The aim is to find, among 11 films with (11-20) faces, one with an ionisation energy of 4.5 eV, within 0.1 eV. We calculate the ionisation energy for one candidate at a time with r2SCAN in VASP. For the structures, we relied on a prior relaxation with PBEsol.

The band gap of every candidate is already known from earlier calculations:

| candidate | crystal structure | film | band gap (eV) |
|---|---|---|---|
| Hg5Se4S(11-20) | R3m | 6.5 Å | 1.0 |
| AlSb(11-20) | wurtzite | 6.5 Å | 0.7 |
| Al3AsP2(11-20) | P3m1 | 5.9 Å | 0.6 |
| GaInSbP(11-20) | P3m1 | 8.4 Å | 1.2 |
| BN(11-20) | wurtzite | 8.9 Å | 4.4 |
| Ge3C(11-20) | P3m1 | 7.2 Å | 0.2 |
| MgHgTeSe(11-20) | R3m | 6.7 Å | 1.7 |
| Al2PN(11-20) | P3m1 | 3.5 Å | 3.0 |
| MgTe(11-20) | wurtzite | 20.5 Å | 3.3 |
| Cd5SeS4(11-20) | R3m | 6.2 Å | 2.1 |
| Sc2Al5Ga3N10(11-20) | – | 8 Å, Sc at the surface | 2.7 |

Earlier results for films with (11-20) faces show that those with a larger band gap mostly have a higher ionisation energy. This helps decide which candidate to try next.

1. Starting with GaInSbP(11-20), we get 5.0 eV.
2. That is too high, so next comes a crystal with a smaller band gap: Ge3C(11-20), at 0.2 eV. It gives 4.5 eV.

So this is the crystal we were looking for.